The target is a transverse strain of 0.22 % for W2Si3C5 (R3m), with an accepted deviation of 0.05 %. The required strain along [0001] under uniaxial stress is found from a series of PBEsol calculations in VASP 6.6.1. Only the settings -2, -1, +1 and +2 % are available for runs.

The search is started at +2 %, where -0.47 % is found. The value obtained so far is too low. Since a crystal that is stretched in one direction usually shrinks across it, the next run is made with +1 %, which gives -0.25 %. A straight line through the last two runs reaches the target at about -1.1 %. The nearest available setting, -1 %, is used next and gives 0.25 %. The target is thereby met within the tolerance, so no further runs are made.